Our task concerns ZrO2 (P4_2/nmc). We look for the thickness of a film with (100) faces at which its band gap is 3.548 eV, within 0.040 eV. The calculations use revTPSS and run in VASP. Keep in mind how the structures were prepared. They were relaxed earlier with PBE. Keep in mind that only a few settings are available. They are 5.4, 9.1, 12.7 and 16.3 Å.

First we try 5.4 Å. We obtain 2.798 eV. A result that is too low at the outermost setting leaves only one direction open. The subsequent run therefore used 12.7 Å, for which the value was 3.443 eV. We are getting closer. To reach the target, we go further, to 16.3 Å. This yields 3.538 eV. This result is within the tolerance. No more runs are needed.

The table below lists every run described above, in the order in which it was made.

```
thickness (Å)  band gap (eV)
5.4                    2.798
12.7                   3.443
16.3                   3.538
```